The target is a Young's modulus of 79 GPa, with a tolerance of 6 GPa, and the candidates are 14 crystals of space group Cm that contain phosphorus. Their Young's modulus is calculated individually with SevenNet-l3i5 in SevenNet 0.13.0.

Earlier calculations provide the formation energy for all candidates. These values are collected below.

<table>
<tr><th>candidate</th><th>formation energy (eV/atom)</th></tr>
<tr><td>AlB5P6</td><td>-0.3829</td></tr>
<tr><td>TaNb2P2C</td><td>-0.6375</td></tr>
<tr><td>AlGa2InSb2AsP</td><td>-0.2471</td></tr>
<tr><td>Al2GaInSb2AsP</td><td>-0.2588</td></tr>
<tr><td>Ga5Sb2PN2</td><td>0.0117</td></tr>
<tr><td>Ga2In2SbP3</td><td>-0.2419</td></tr>
<tr><td>Al3Ga3AsP5</td><td>-0.5155</td></tr>
<tr><td>GaIn5As5P</td><td>-0.2507</td></tr>
<tr><td>In8PN7</td><td>0.0803</td></tr>
<tr><td>Ga5SbAsPN2</td><td>-0.0735</td></tr>
<tr><td>AlGa2In2As2P3</td><td>-0.3634</td></tr>
<tr><td>Al6Sb3AsP2</td><td>-0.3214</td></tr>
<tr><td>AlGa5P5N</td><td>-0.3835</td></tr>
<tr><td>Al5GaPN5</td><td>-0.9985</td></tr>
</table>

Within crystals of space group Cm that contain phosphorus, those with a higher formation energy have in earlier results mostly shown a lower Young's modulus. The next candidate is chosen with this in mind.

The first calculation, for Ga5SbAsPN2, yields a Young's modulus of 58 GPa. Being below the target, the result points to a crystal with a lower formation energy. For Ga2In2SbP3, with -0.2419 eV/atom, the calculation gives 78 GPa. This is the crystal that was looked for, and the search stops here.